Which share of Nb replaced by W gives TaNbC2 (P-6m2) the wanted lattice parameter c

The target is a lattice parameter c of 5.690 Å for TaNbC2 (P-6m2), with a tolerance of 0.001 Å. The setting varied is share of Nb replaced by W. Each run is an LDA calculation in VASP. The choice of setting is limited to 0, 33.3, 66.7 and 100 %.

Starting at 66.7 % gives a value of 5.685 Å. This falls short of the target. To learn which way the value moves, the next run is at 0 %. The result is 5.693 Å. A linear estimate from the last two runs puts the target near 25 %. The run is made at 33.3 %, the closest available setting. The result is 5.690 Å. The search ends here, after three runs. The result is within the tolerance.